The aim is to find the pressure at which the volume per atom of AlGaBN3 (P3m1) reaches 9.03 Å³, within 0.02 Å³. This is determined by calculations with PBEsol in the unnamed plane-wave code. Runs can be performed at 0, 2.5, 5, 7.5 and 10 GPa, and at no other setting.

Starting at 0 GPa, the calculation returns 9.26 Å³. It is known that pressure lowers the volume per atom. As the value was too high, the search moved to 5 GPa, and the result was 9.06 Å³.

The direction was correct but the step too small. Continuing to 10 GPa gives 8.88 Å³. With the target between the results at 5 GPa and 10 GPa, 7.5 GPa is chosen next. The result is 8.97 Å³. The target of 9.03 Å³ falls between the results for 5 GPa and 7.5 GPa, which are neighbouring settings. Both results miss it by more than the tolerance. The nearest is 5 GPa, which gives 9.06 Å³. On a straight line between the two, the target corresponds to roughly 5.8 GPa.

The following table summarizes every run described in the text, in the sequence in which it was performed.

| pressure (GPa) | volume per atom (Å³) |
|---|---|
| 0 | 9.26 |
| 5 | 9.06 |
| 10 | 8.88 |
| 7.5 | 8.97 |